Which pressure brings the volume per atom of K2Te (antifluorite) to 43.26 Å³, within 0.40 Å³? Calculations with PBEsol, carried out in the unnamed plane-wave code, settle this. Calculations can be run only at the settings -2, -1, 0, 0.3, 0.7, 1.5, 3, 5, 7.5 and 10 GPa.

At 0 GPa, the calculation yields 44.14 Å³. At this stage the value is too high. Because pressure lowers the volume per atom, the search moves to 5 GPa. The result is 35.55 Å³. By a linear estimate, the target lies at about 0.51 GPa. The closest setting we can use is 0.7 GPa, which gives 42.22 Å³. The target lies between the results at 0 GPa and 0.7 GPa. The next run is therefore at 0.3 GPa, between the two, and gives 43.26 Å³. The result falls within the tolerance around the target. The search is complete after four runs.

For reference, the next table records every run in this section. The rows follow the order in which the runs were made.

| pressure (GPa) | volume per atom (Å³) |
|---|---|
| 0 | 44.14 |
| 5 | 35.55 |
| 0.7 | 42.22 |
| 0.3 | 43.26 |